Suppose we need ZnSiN2 (R3m) with a surface energy of 1.885 J/m², within 0.020 J/m². Which thickness of a film with (11-20) faces achieves this? Calculations with PET-OMAD-S+D3(BJ) in UPET 0.3.1 will tell. Calculations are available only at the following settings: 4.6, 6.1, 7.6 and 9.2 Å.

Starting at 7.6 Å, the calculation yields 1.654 J/m². So far the value is below the target. A second point at 6.1 Å gives 1.657 J/m². That step went the right way but not far enough, so the next run is at 4.6 Å, further on. It gives 1.899 J/m². This is within the tolerance, so the search ends.